The aim is to find the biaxial strain in the (100) plane at which the in-plane stress of InCuBr4 (C2/m) reaches −0.88 GPa, within 0.20 GPa. Calculations with rev-vdW-DF2 in VASP 6.6.1 answer this. The calculations are available only at the following settings: -2.4, -1.2, +1.2 and +2.4 %.

The search begins at −2.4 %, which gives −1.72 GPa. The value obtained so far was too low. It is known that more stretching needs more tensile stress. The next run therefore used +1.2 %, on the side this points to. It gave 0.76 GPa. A linear estimate from the last two results points to about −1.2 %. The run at −1.2 %, the closest available setting, gives −0.82 GPa. The target was −0.88 GPa, and this result lies within the tolerance. The search therefore ends.